We want to find, among 13 crystals that contain arsenic, one whose net spin moment per atom is 1.650 μB to within 0.060 μB. Each candidate is calculated in turn with r2SCAN in the unnamed plane-wave code. The crystal structures had been relaxed beforehand with PBE. We begin from the density of states near the Fermi level of each candidate, known from earlier calculations and shown in the table below.

```
candidate	structure	DOS within 0.2 eV of the Fermi level (states/eV per atom)
FeReAs	P-62m	0.555
CrCoAs	P-62m	0.519
MnAs	NiAs type	0.450
Ca3TiAs2C	P-6m2	0.506
FeMoAs2	Pmn2_1	0.462
GdCuAs2	P4/nmm	0.221
LaMnBiAs	I4/mmm	1.027
GdYAs2	R-3m	0.073
Mn3Ni3AsP2	P-6	0.578
AlFe6AsN2	I-42m	0.619
CrFeAs	P-62m	0.911
Mn2AlAs	P2_1	0.506
CrCuAs	P-62m	0.262
```

In earlier results for crystals that contain arsenic, the density of states near the Fermi level and the net spin moment per atom mostly move in opposite directions, those with a higher density of states near the Fermi level having a smaller net spin moment per atom. We follow this trend in choosing.

Starting with Mn3Ni3AsP2, we obtain 1.124 μB.

Being below the target, this points to a lower density of states near the Fermi level, so we try MnAs at 0.450 states/eV per atom. It yields 1.708 μB.

This crystal is the one we were looking for, found after two runs.